Target: Drude plasma energy of Nb (bcc) equal to 9.24 eV within 0.02 eV, varying biaxial strain in the (001) plane. Method r2SCAN, code VASP. Only 0, +0.8, +1.6 and +2.4 % can be run, and nothing in between.

The initial calculation at +2.4 % gives 9.01 eV.

Too low at the extreme setting means the remaining settings are all on one side. The next run uses +0.8 % and returns 9.23 eV. That is close enough to 9.24 eV to be within the tolerance, so no further runs are needed.